**Mean nearest-neighbour distance of K2ZrWO6 (P4/mmm) as a function of biaxial strain in the (100) plane**

For K2ZrWO6 (P4/mmm), the mean nearest-neighbour distance is to be brought to 2.0989 Å within 0.0020 Å by choosing the biaxial strain in the (100) plane. Runs use PET-MAD-S 1.6 in UPET. Calculations are limited to -2.4, -1.6, -0.8 and 0 %.

First run at 0 %: the result is 2.1281 Å. −0.8 % is tried next because the value so far is too high and stretching a crystal usually moves its atoms apart. The result is 2.1178 Å. A straight line through the last two runs reaches the target at about −2.27 %. The nearest available setting, −2.4 %, gives 2.0975 Å. This lies close enough to the target of 2.0989 Å, and the search stops after three runs.